The task is to find the biaxial strain in the (010) plane at which Ni2Pd2Si3Ge (Pm) has a mean nearest-neighbour distance of 2.3744 Å, within 0.0005 Å, using MACE-MPA-0 calculations in MACE 0.3.16. Runs are possible at -0.75, 0, +0.75 and +1.5 %, and at no other settings.

To begin with, a calculation at 0 % yields 2.3770 Å.

It is well established that stretching a crystal usually moves its atoms apart. Given that the current value is too high, −0.75 % is the natural next choice, and it yields 2.3745 Å.

That meets the target within the tolerance, so no further runs are needed.